The search covers 13 crystals that contain magnesium. The goal is a band gap of 2.96 eV, within 0.10 eV. Each candidate is calculated in turn with PBEsol in the unnamed code. For each candidate, the formation energy is already known from earlier calculations. The values follow.

| candidate | structure | formation energy (eV/atom) |
|---|---|---|
| Mg4TeS3 | Pm | -1.26 |
| Mg2ZrO4 | I-42d | -2.88 |
| MgCdPb2As4 | I-4 | -0.01 |
| MgSnSe3 | R-3 | -0.66 |
| Mg6TeS5 | C2 | -1.30 |
| Sr2CaMgF8 | I4/mmm | -3.76 |
| Ca2LiMg2B3N6 | Fmmm | -1.02 |
| MgZnCd2Te2Se2 | P1 | -0.61 |
| MgZn5Se6 | Pmm2 | -0.75 |
| MgTiSe3 | R-3 | -1.09 |
| Mg2GaIn3O8 | R-3m | -1.98 |
| MgSiAs2 | I-42d | -0.29 |
| Mg3SeS2 | Cmcm | -1.39 |

Earlier results on crystals that contain magnesium give a trend. Where the formation energy is higher, the band gap is mostly smaller. The choice of candidate follows it.

The search starts with MgSiAs2. The result is 1.06 eV.

That is too low. The next candidate has a lower formation energy. It is Mg6TeS5, at -1.30 eV/atom, and it gives 2.46 eV.

A straight line through the last two results puts the target at a formation energy of about -1.66 eV/atom. Of the candidates left, Mg3SeS2 is closest, at -1.39 eV/atom. It gives 3.01 eV.

This crystal matches the target. The search ends after three runs.